The goal: among 12 crystals of space group P-3m1, find a bulk modulus of 65.5 GPa. Within 3.0 GPa is fine. The bulk modulus comes from PBEsol, run in GPAW 26.7.0, candidate by candidate. First, the mean nearest-neighbour distance of each candidate. These come from earlier calculations.

```
candidate	mean nearest-neighbour distance (Å)
Cs2NaI3	3.5532
KTlI2	3.4732
KTlBr2	3.2742
Zr2HfN3	2.2541
LiMg2Ag3	2.7794
Al3Cu	2.6473
LiCrS2	2.4381
Ba3SeO2	2.8750
KTlCl2	3.1264
CrPtSb2	2.7329
Mg3P2	2.5788
MnZnSe2	2.6480
```

Here is a useful trend. Among crystals of space group P-3m1, when the mean nearest-neighbour distance is larger, the bulk modulus is mostly lower. Earlier results show this. We follow it. For Ba3SeO2, the bulk modulus is 59.4 GPa. That's our starting point. Below target. Next is LiMg2Ag3, whose mean nearest-neighbour distance is smaller, at 2.7794 Å. We get 65.4 GPa. Good. This is the crystal we wanted.